# Step by step: screening crystals that contain tin for their mean nearest-neighbour distance

The task is to pick, from 11 crystals that contain tin, the one whose mean nearest-neighbour distance is 2.0413 Å within 0.0400 Å. We work through the candidates one by one, using PBEsol in Quantum ESPRESSO 7.5. We already have the mean atomic mass for all the candidates, as listed here.

```
candidate	mean atomic mass (u)
HfSnSe4 (Cmmm)	102.18
Zr4Sn2CN (P-3m1)	78.54
SnPbO3 (P4mm)	74.78
GeSn3O8 (C2/m)	46.40
SnNF (half-Heusler)	50.57
Ge3SnO8 (Immm)	38.72
MgSnO3 (R32)	38.20
SrSnP (P4/nmm)	79.10
Ge3SnTe4 (Pmmm)	105.88
CaHfAg2Sn4 (P4/mmm)	113.64
Pd3Sn2Sb2 (Cm)	114.31
```

A useful pattern from earlier results: among crystals that contain tin, a higher mean atomic mass mostly comes with a larger mean nearest-neighbour distance. We will use this as a guide.

Our first calculation is for SnNF, with a result of 2.2614 Å.

The result is above the target. Following the rule of thumb, we move to a lower mean atomic mass and choose MgSnO3 (38.20 u), which gives 2.0465 Å.

We are now close enough to the target of 2.0413 Å, and this crystal is the one we wanted.